**Matching a target minimum direct gap within a set of crystals of three elements**

Which of 15 crystals of three elements has a minimum direct gap of 1.888 eV, within 0.090 eV? Candidates are calculated one after another with PBEsol, run in GPAW 26.7.0. The crystal structures had been relaxed with a different method, PBE, before these calculations.

The mean atomic mass of each candidate is already known and is listed below.

| candidate | mean atomic mass (u) |
|---|---|
| MgCdTe2 (P-4m2) | 98.0 |
| TlPbI3 (Cmcm) | 158.5 |
| ZrTi3O8 (Pm) | 30.2 |
| Ta3VO10 (Pm) | 53.8 |
| Sc3InN4 (Cmmm) | 38.2 |
| SrTiO3 (Imma) | 36.7 |
| CsGeI3 (P4/mbm) | 117.2 |
| LuYO3 (cubic perovskite) | 62.4 |
| TiMnO3 (R-3) | 30.2 |
| MgCd3S4 (Amm2) | 61.2 |
| SrTiO3 (Amm2) | 36.7 |
| Al2AsP (P3m1) | 40.0 |
| YAl3N4 (Cmmm) | 28.2 |
| CsAgO (I4/mmm) | 85.6 |
| ZnSO4 (F-43m) | 26.9 |

Among crystals of three elements, a higher mean atomic mass has mostly gone with a smaller minimum direct gap in earlier results. The choice is guided by this.

Ta3VO10 is calculated first. Its minimum direct gap comes out as 1.517 eV.

The value lies below the target. A lower mean atomic mass is therefore sought, and Sc3InN4, at 38.2 u, gives 0.695 eV.

Against the rule of thumb, Sc3InN4 moved the result away from the target. Clearly the mean atomic mass is not the only factor, and the search goes on. Since the last value falls short of the target, a candidate with a lower mean atomic mass is chosen. ZnSO4 (26.9 u) gives 4.274 eV.

The result is too high, so a crystal with a higher mean atomic mass is taken next: SrTiO3 (Imma), with 36.7 u. It gives 1.869 eV.

This crystal meets the target. The search was completed in four runs.